It is to be found which of 11 films with (010) faces that contain chlorine reaches an electron affinity of 2.11 eV to within 0.10 eV. For this, PBEsol calculations in GPAW 26.7.0 are run on one candidate at a time.

The mean nearest-neighbour distance of each candidate, as known from earlier calculations, is listed in the following table.

```
candidate       crystal structure                               film  mean nearest-neighbour distance (Å)
BaCSNCl(010)               P2_1/m                              6.9 Å                                 1.96
Sr2Cl3F(010)                    –             13 Å, F at the surface                                 2.70
RbK5Cl6(010)                 C2/m                             13.4 Å                                 3.07
BaCl2(010)                   Pnma                              4.7 Å                                 3.02
AgBi2S3Cl(010)             P2_1/m                              6.0 Å                                 2.53
SiGe3Cl(010)                    –  13 Å, H-capped, Cl at the surface                                 2.31
RbK2Cl3(010)                 Immm                              6.4 Å                                 3.11
Sr2ICl3(010)                    –             13 Å, I at the surface                                 2.91
CaCl2(010)                   Pnnm                             12.8 Å                                 2.68
TlBiCl4(010)                 Cmmm                              5.1 Å                                 2.77
Sr2BrCl3(010)                   –            13 Å, Br at the surface                                 2.87
```

For films with (010) faces that contain chlorine, it is known from earlier results that a larger mean nearest-neighbour distance mostly goes with a smaller electron affinity. Candidates are chosen with this in mind.

1. A first calculation was made for AgBi2S3Cl(010), giving 4.43 eV.
2. The last result lies above the target, which points to a crystal with a larger mean nearest-neighbour distance. RbK2Cl3(010), at 3.11 Å, produces 1.22 eV.
3. A linear estimate from the last two results places the target near a mean nearest-neighbour distance of 2.95 Å. The closest remaining candidate is Sr2ICl3(010), at 2.91 Å, for which 2.85 eV was obtained.
4. A straight line through the last two results puts the target at a mean nearest-neighbour distance of about 3.00 Å. Of the remaining candidates, BaCl2(010) comes nearest (3.02 Å), and it gave 2.15 eV.

The target of 2.11 eV is met by this crystal, so the search is ended here.